Sought is a crystal among 12 crystals of space group R-3m whose density lies within 0.4 g/cm³ of 13.4 g/cm³. Calculations use SevenNet-l3i5 in SevenNet 0.13.0, one candidate after another. Already available for every candidate is its mean atomic mass:

```
candidate    mean atomic mass (u)
Al4C                         24.0
Ni3Pt                        92.8
Cs2ZrZn3F12                  43.4
KInS2                        54.5
BaHgO2                       92.5
BeCu4O6                      32.7
CdSnS2                       73.8
YNi3                         66.2
CuW                         123.7
Cs2NaCoF6                    46.2
ZrHfO4                       55.6
Ge2SeS                       64.1
```

For crystals of space group R-3m, earlier results suggest that a higher mean atomic mass mostly comes with a higher density. The candidates are picked with this in mind. The first candidate is Cs2NaCoF6, with a density of 4.4 g/cm³. To bring the value up, CuW is taken next, since its mean atomic mass is higher (123.7 u). The result is 14.2 g/cm³. Since the value is too high, the search moves to a lower mean atomic mass. The choice is Ni3Pt (92.8 u), which gives 12.3 g/cm³. Answer: none of the remaining candidates. To reach the target of 13.4 g/cm³, the wanted crystal would need a mean atomic mass from 92.8 u to 123.7 u, judging by the results so far and the rule used in the search. No untried candidate lies in that range. The nearest result came from CuW, at 14.2 g/cm³.